The strain along [001] under uniaxial stress at which the volume per atom of Sc3InN4 (Cmmm) equals 11.849 Å³, to within 0.010 Å³, is found by calculations in CP2K 2026.2 with PBE. Admissible settings: -2, -1, 0, +1 and +2 %. No intermediate values can be computed.

Starting at 0 % gives 11.916 Å³. The value so far is too high. Since stretching a crystal usually gives it more volume, the next run uses -2 %. It gives 11.778 Å³. A straight line through the last two runs reaches the target at about -1.0 %. The nearest available setting is -1 %, which gives 11.847 Å³. The result lies within the tolerance, and the search stops here, after three runs.